We want the strain along [110] under uniaxial stress at which Lu2Si2O7 (Fd-3m) has a volume per atom of 9.851 Å³, with a tolerance of 0.004 Å³. Each run is a MACE-MPA-0 calculation in MACE. Only the following settings can be used in a run: -1, -0.5, 0, +0.5 and +1 %.

Run 1 is at 0 % and gives 9.892 Å³.

The next run uses −0.5 % and gives 9.871 Å³. This choice follows from two facts: the value so far is too high, and stretching a crystal usually gives it more volume.

The linear estimate from the last two runs is about −0.98 %. At −1 %, the nearest available setting, the result is 9.850 Å³.

This result is within the tolerance, and the search ends after three runs.